**Screening crystals that contain iodine for a crystal with a given density**

Using LDA in CP2K 2026.2, we compute the density of 14 crystals that contain iodine one by one until a candidate reaches 4.819 g/cm³ within 0.100 g/cm³. The candidates and their known mean atomic mass are as follows.

| candidate | structure | mean atomic mass (u) |
|---|---|---|
| MgZnPI | Pmm2 | 61.9 |
| BiSb2I2Cl | Pmc2_1 | 123.6 |
| La2Ni2I | P-6m2 | 104.4 |
| Sn2INF4 | Pmmm | 56.8 |
| ScInPI | P4mm | 79.4 |
| Sb2PI2Cl | Pmc2_1 | 94.0 |
| LaIO | P4/nmm | 93.9 |
| BiI | P6_3/mmc | 167.9 |
| MgCdI2Br2 | Pmm2 | 91.7 |
| PTeI | P3m1 | 95.2 |
| Zn2IBr3 | P-6m2 | 82.9 |
| Bi4AsIO4 | C2/m | 110.2 |
| BiI3 | P-31m | 147.4 |
| CsRbSnI6 | P4_2/mmc | 122.1 |

The choice follows a trend from earlier results: among crystals that contain iodine, a higher mean atomic mass mostly comes with a higher density.

The search begins with PTeI, which yields 5.565 g/cm³.

This is too high, so we turn to a crystal with a lower mean atomic mass: ScInPI, with a mean atomic mass of 79.4 u, gives 4.613 g/cm³.

A straight line through the last two results puts the target at a mean atomic mass of about 82.8 u. Of the remaining candidates, Zn2IBr3 comes closest (82.9 u) and gives 4.765 g/cm³.

The value matches the target of 4.819 g/cm³ within the tolerance, so this crystal ends the search after three runs.